# The refractive index of crystals of space group P-4m2 and the search for a target value

Among 11 crystals of space group P-4m2, which one has a refractive index of 2.311 to within 0.020? We calculate the refractive index with PBEsol in Quantum ESPRESSO, taking one candidate at a time. The following table gives the minimum direct gap for each candidate. All values come from earlier calculations.

| candidate | minimum direct gap (eV) |
|---|---|
| CdZnS2 | 1.357 |
| YAl2Ga3N6 | 1.736 |
| ScInN2 | 1.929 |
| MgZnSe2 | 1.750 |
| HfSnO4 | 2.030 |
| ZrHfO4 | 4.362 |
| ZrHf3O8 | 4.373 |
| KNaZrN2 | 1.767 |
| ScAl5N6 | 2.719 |
| SiC3 | 1.637 |
| MgZnTe2 | 1.538 |

We know from earlier results that, within crystals of space group P-4m2, a larger minimum direct gap usually comes with a lower refractive index, and we let this guide the choice.

1. The first candidate is ScInN2. Its refractive index is 2.620.
2. To bring the value down, the next candidate is ZrHfO4, with a larger minimum direct gap, namely 4.362 eV. Its result is 2.303.

With this value inside the tolerance, the search is complete after two runs, and this crystal is the one sought.